The strain along [001] under uniaxial stress required for the volume per atom of Sn4Se3S (Pm) to reach 26.59 Å³, within a tolerance of 0.03 Å³, is located by a series of rev-vdW-DF2 runs in VASP 6.6.1. Runs could be performed at -1, 0, +1 and +2 % only.

The first run, at 0 %, gives 26.74 Å³. The value obtained so far was too high. Since stretching a crystal usually gives it more volume, the search was moved to -1 %, where 26.58 Å³ was obtained. The target of 26.59 Å³ is thus met within the tolerance, and no further runs were required.